**Searching among aluminium-doped crystals for a wanted maximum gap near the Fermi level**

Among 13 aluminium-doped crystals, one with a maximum gap near the Fermi level of 3.577 eV is wanted. Results within 0.200 eV count as a match. The maximum gap near the Fermi level comes from r2SCAN calculations in VASP, done for one candidate after another. For each candidate, the distance to the site's neighbours is already known from earlier work. The table shows these values.

\begin{tabular}{lrrr}
\hline
candidate & crystal structure & defect & mean distance to neighbours (Å) \\
\hline
Sc4InN5 & I4/m & Al-doped, cell of 40 atoms & 2.18 \\
Cd5HgS6 & Pm & Al-doped, cell of 24 atoms & 2.29 \\
Ga2B3N5 & Cm & Al-doped, cell of 30 atoms & 1.84 \\
MgPb2SeS2 & Immm & Al-doped, cell of 30 atoms & 2.57 \\
Si7Sn & Amm2 & Al-doped, cell of 32 atoms & 2.41 \\
Sn4Se3S5 & R3m & Al-doped, cell of 24 atoms & 2.53 \\
Mg2Ge & antifluorite & Al-doped, cell of 48 atoms & 2.66 \\
Ge3Sb2O9 & – & Al-doped, sheet, cell of 28 atoms & 1.75 \\
Ge3Sn3N8 & R-3m & Al-doped, cell of 28 atoms & 2.04 \\
Cd3HgS4 & Amm2 & Al-doped, cell of 32 atoms & 2.28 \\
SiO2 & P3\_221 & Al-doped, cell of 27 atoms & 1.73 \\
SrSnO3 & R-3 & Al-doped, cell of 30 atoms & 1.97 \\
SnO2 & P4\_2/mnm & Al-doped, cell of 24 atoms & 1.95 \\
\hline
\end{tabular}

We use a trend to guide the search. For aluminium-doped crystals, earlier results link a larger distance to the site's neighbours to a smaller maximum gap near the Fermi level in most cases.

The first crystal to be calculated is Al-doped SnO2. It gives 2.149 eV.

The result falls short of the target. The next crystal needs a smaller distance to the site's neighbours. Al-doped SiO2 fits this with 1.73 Å. Its result is 6.144 eV.

A straight line through the last two results puts the target at a distance to the site's neighbours of about 1.87 Å. Of the remaining candidates, Al-doped Ga2B3N5 comes nearest, with 1.84 Å. It gives 3.474 eV.

This crystal meets the target. No further candidates need to be checked.